**Candidate search for a specified formation energy among crystals that contain tantalum**

Among 12 crystals that contain tantalum, a crystal with a formation energy of -0.8555 eV/atom, within 0.1000 eV/atom, was sought. Candidates were calculated one after another using MACE-MPA-0 in MACE 0.3.16.

For each candidate, the mean atomic mass was known beforehand:

```
candidate     structure  mean atomic mass (u)
Ta2O5              Pbam                 63.13
TaAsO              C2/m                 90.62
TaI4             P4/mcc                137.71
Mg2TaPt3         P4/mmm                135.80
ZrTaSiC             R3m                 78.07
TaCr2          P6_3/mmc                 94.98
Ba3SrTaNbS9        P3m1                 70.80
ScTaGe2O8           I-4                 41.60
Hf2TaNbSi4         Pmmm                 92.90
LuTaSi2O8         I-4m2                 45.01
TaNb2P3           P-3m1                 76.61
TaZn3        Cu3Au type                 94.27
```

The choice was guided by earlier results for crystals that contain tantalum: in most of them, a higher mean atomic mass came with a higher formation energy.

The search began with Ta2O5, whose formation energy came out as -2.9621 eV/atom. The result was below the target, so the next candidate had a higher mean atomic mass. This was Mg2TaPt3 (135.80 u), which gave -0.7983 eV/atom. With a result within the tolerance around the target of -0.8555 eV/atom, this crystal was taken as the match after two runs.